A work function to order: picking from films that contain vanadium

One by one, 9 films that contain vanadium can be calculated with PBE in CP2K 2026.2. The question is which of them has a work function of 4.3 eV, within 0.1 eV.

From earlier calculations, the mean nearest-neighbour distance of each candidate is already known:

| candidate | crystal structure | film | mean nearest-neighbour distance (Å) |
|---|---|---|---|
| VPt2(001) | Immm | 8.4 Å | 2.695 |
| TiVSi4(010) | Amm2 | 5.2 Å | 2.473 |
| NbVN2(11-20) | P3m1 | 9.3 Å | 1.904 |
| VNiPt(001) | – | 8 Å, Pt at the surface | 2.486 |
| VW2Si2Ge(110) | – | 9 Å, V at the surface | 2.574 |
| V2C(10-10) | – | 10 Å, V at the surface | 1.994 |
| VNi2RuSi4(110) | – | 8 Å, V at the surface | 2.434 |
| TiVS2(010) | – | 12 Å, Ti at the surface | 2.338 |
| TaV(100) | Cmmm | 9.6 Å | 2.625 |

Among films that contain vanadium, a larger mean nearest-neighbour distance has mostly gone with a larger work function in earlier results, and the search uses this to pick candidates. First up is VNiPt(001), which gives 5.1 eV. Since the result is too high, the search turns to TiVS2(010), whose mean nearest-neighbour distance is smaller at 2.338 Å. Its result is 2.8 eV. A straight-line estimate from the last two runs calls for a mean nearest-neighbour distance of around 2.435 Å. Next comes VNi2RuSi4(110), the nearest remaining candidate at 2.434 Å, which gives 4.5 eV. Across three runs, the results and the guiding rule narrowed the likely mean nearest-neighbour distance of the wanted crystal to between 2.338 Å and 2.434 Å. Yet the list of untried candidates holds none in that range. The search therefore closes with VNi2RuSi4(110) as the closest result, at 4.5 eV.